The task is to find, among 16 crystals that contain beryllium, a crystal with a volume per atom of 9.7 Å³, to within 0.7 Å³. Each candidate is calculated separately with r2SCAN in VASP. Below, the candidates are listed with their known mean atomic mass.

\begin{tabular}{lrr}
\hline
candidate & structure & mean atomic mass (u) \\
\hline
ZrBe5 & R32 & 22.7 \\
Zn2BeSeS2 & P3m1 & 47.1 \\
BeInAs & P6\_3/mmc & 66.3 \\
BeTe & rock salt & 68.3 \\
ZnBe2Cl6 & C222 & 32.9 \\
ZnBeSn2As4 & I-42m & 76.4 \\
CsNaBeF4 & P6\_3 & 34.4 \\
Be4CdSe2S3 & R3m & 40.3 \\
Zn2BeHg3Se6 & Cm & 101.3 \\
ZnBeSe2 & I-42d & 58.1 \\
Zn3BeS4 & P3m1 & 41.7 \\
Be2GeSnSb4 & I-4 & 87.1 \\
BeSiN2 & P-6m2 & 16.3 \\
BeO & P4\_2/mnm & 12.5 \\
BeCdSi2P4 & I-4 & 37.7 \\
Zn2BeTeSe2 & P3m1 & 70.9 \\
\hline
\end{tabular}

Within crystals that contain beryllium, earlier results show that the volume per atom is mostly larger when the mean atomic mass is higher. Candidates are chosen with this in mind.

First we calculate ZnBeSe2: the volume per atom is 19.8 Å³.

We need a lower value and therefore a lower mean atomic mass. The next candidate, BeO (12.5 u), yields 7.1 Å³.

Drawing a straight line through the last two results gives a mean atomic mass of about 21.8 u for the target. Next, then, is ZrBe5 (22.7 u), with 11.7 Å³.

The last two results, joined by a straight line, point to a mean atomic mass near 18.3 u. Running BeSiN2, whose mean atomic mass of 16.3 u is the nearest among those left, gives 9.5 Å³.

The result matches the target of 9.7 Å³, so this is the crystal sought. The search ends after four runs.